**Screening crystals that contain zirconium by density**

The task was to find, among 11 crystals that contain zirconium, one whose density was 4.25 g/cm³ within 0.10 g/cm³. Candidates were calculated one at a time with rev-vdW-DF2 in VASP 6.6.1.

Below is the mean atomic mass of each candidate, which was known before the search.

```json
[
  {"candidate": "ZrSnS4", "structure": "C2/m", "mean atomic mass (u)": 56},
  {"candidate": "ZrSn2S6", "structure": "P-3m1", "mean atomic mass (u)": 58},
  {"candidate": "ZrGeSn2Se4S4", "structure": "P3m1", "mean atomic mass (u)": 70},
  {"candidate": "Zr2TiSe6", "structure": "C2/m", "mean atomic mass (u)": 78},
  {"candidate": "ZrHf2Te3Se2S", "structure": "Cm", "mean atomic mass (u)": 113},
  {"candidate": "Zr2Se3S", "structure": "Cm", "mean atomic mass (u)": 75},
  {"candidate": "ZrSnSe2S2", "structure": "Cm", "mean atomic mass (u)": 72},
  {"candidate": "Zr2HfTiS8", "structure": "P3m1", "mean atomic mass (u)": 55},
  {"candidate": "Zr3Se2S4", "structure": "P3m1", "mean atomic mass (u)": 62},
  {"candidate": "ZrWMo2Se8", "structure": "Pmm2", "mean atomic mass (u)": 92},
  {"candidate": "Zr4CN2", "structure": "I-4m2", "mean atomic mass (u)": 58}
]
```

The choice was guided by earlier results for crystals that contain zirconium: a higher mean atomic mass mostly went with a higher density.

For the first candidate, ZrWMo2Se8, the density came out as 7.09 g/cm³.

This was too high, so the next candidate had a lower mean atomic mass: Zr2HfTiS8, at 55 u. It gave 4.30 g/cm³.

With this result the crystal was identified, and the search was complete.